The lattice parameter a of Sn6As3I2Cl (C2/m) should come to 7.41 Å, within 0.01 Å. I searched for the pressure that does this, using MACE-MPA-0 in MACE. We can only run it at 0, 0.5, 1 and 1.5 GPa.

At 0 GPa, the result was 7.49 Å. We are too high at this point. It is known that pressure usually shortens the lattice parameters. That points to 0.5 GPa, which gives 7.45 Å. From the last two runs, a linear estimate gives roughly 1.00 GPa. So I ran 1 GPa, the nearest setting. That gave 7.41 Å. This lies within the tolerance of the target. The search took three runs.